# Searching crystals that contain mercury for a given volume per atom

Here 10 crystals that contain mercury are searched for a volume per atom of 20.34 Å³, within 0.60 Å³. PBEsol runs in VASP 6.6.1 take them one after another. Candidates with their known mean atomic mass:

| candidate | structure | mean atomic mass (u) |
|---|---|---|
| Hg5Te4Se | Cm | 159.23 |
| Cd5HgTe5S | Cm | 119.39 |
| ZnHg2SeS2 | Imm2 | 101.61 |
| Hg6TeS5 | P3m1 | 124.29 |
| Cd5HgTe4Se2 | P3m1 | 119.25 |
| Hg6Si2O7 | C2/m | 91.45 |
| Mg5HgTeSe5 | P3m1 | 70.38 |
| Hg2SnTeS2 | Imm2 | 118.60 |
| MgZnHg2Se4 | P-4m2 | 100.84 |
| NaHgH3 | cubic perovskite | 45.32 |

Among crystals that contain mercury, those with a higher mean atomic mass mostly have a larger volume per atom, according to earlier results. The choice follows that. To begin, Cd5HgTe5S was calculated. It gives 32.55 Å³. The last result is above the target, so the search moves to a lower mean atomic mass. Mg5HgTeSe5, with 70.38 u, gives 27.75 Å³. To bring the value down, the next candidate has a lower mean atomic mass: NaHgH3 (45.32 u). It returns 12.19 Å³. No match was found. Given the rule that guided the search and the values found so far, the mean atomic mass of the wanted crystal should fall between 45.32 u and 70.38 u. Every untried candidate lies outside that range. The nearest value came from Mg5HgTeSe5, at 27.75 Å³.